Searching among crystals that contain sodium for a given band gap

This section searches 11 crystals that contain sodium for a crystal with a band gap of 4.2 eV, to within 0.2 eV. Each candidate in turn is calculated in GPAW with LDA. Before these calculations, all structures were relaxed with r2SCAN.

Already available for all candidates is the mean atomic mass, listed in the following table.

| candidate | structure | mean atomic mass (u) |
|---|---|---|
| NaNbO3 | R-3 | 32.8 |
| Ba3NaN | P6_3/mmc | 89.8 |
| NaLaTi2O6 | I-42m | 35.4 |
| Na2TiWO6 | P4/mmm | 37.4 |
| RbNaF2 | P4/mmm | 36.6 |
| NaCdSi | P4/nmm | 54.5 |
| Na2HgSnTe2S2 | Fmm2 | 85.6 |
| NaLaSn2O6 | P4/mmm | 49.5 |
| NaSnBi2 | P4/mmm | 139.9 |
| NaHS | P2_1/m | 18.7 |
| NaLi2LaBi2 | P-3m1 | 99.0 |

Within crystals that contain sodium, earlier results show the band gap mostly falling as the mean atomic mass rises, so that a higher mean atomic mass points to a smaller band gap. This guides the selection. A first calculation, for Na2TiWO6, yields a band gap of 0.0 eV. With the last value too low, NaNbO3 is taken next, as its mean atomic mass (32.8 u) is lower. The calculation yields 4.1 eV. That matches the target of 4.2 eV within the tolerance, so this is the crystal that was looked for.